Finding the strain along [001] under uniaxial stress that gives ZrSnS4 (P2/m) the wanted volume per atom

To find out at which strain along [001] under uniaxial stress the volume per atom of ZrSnS4 (P2/m) equals 21.085 Å³ within 0.020 Å³, a series of LDA runs was made in CP2K. Runs exist for -2, -1, 0, +1 and +2 % and for no other settings.

The search begins at 0 %, with a result of 21.231 Å³. So far the result is too high. We know that stretching a crystal usually gives it more volume, so the search moves to -2 %. That run gives 21.074 Å³. That counts as a match for the target, and the search ends here after two runs. Between the runs, an interpolated estimate for exactly 21.085 Å³ is about -1.86 %.